Picking a crystal by band gap from crystals that contain iodine

Aim: find which of 10 crystals that contain iodine reaches a band gap of 1.1 eV, give or take 0.1 eV. Method LDA (VWN), program FLEUR, one crystal at a time. The structures were relaxed beforehand with rVV10, not with the method used here. The candidates with their known mean atomic mass:

```
candidate  structure  mean atomic mass (u)
Mn2PI           P3m1                 66.94
CdI2          P6_3mc                122.07
Pb3I5Br         P3m1                148.44
YPbPI2         P-6m2                116.18
CdI2            R-3m                122.07
CdI2       CdI2 type                122.07
Ge3I5Br         P3m1                103.59
CoI2       CdI2 type                104.24
YPbSbI2        P-6m2                134.33
CdI2            P3m1                122.07
```

I go by a trend from earlier results for crystals that contain iodine: the ones with a higher mean atomic mass mostly also have a larger band gap. I begin with CdI2 (P6_3mc) and get 1.9 eV. Too high. I switch to a lower mean atomic mass, choosing Ge3I5Br at 103.59 u: 1.6 eV. The linear estimate from the last two results is a mean atomic mass of roughly 72.79 u. The closest remaining candidate is Mn2PI, at 66.94 u. Result: 0.0 eV. Stopping the search. The rule I followed, together with the results so far, points to a mean atomic mass between 66.94 u and 103.59 u for the crystal I am after. I have no untried candidate in that window. Of everything I computed, Ge3I5Br came closest, at 1.6 eV.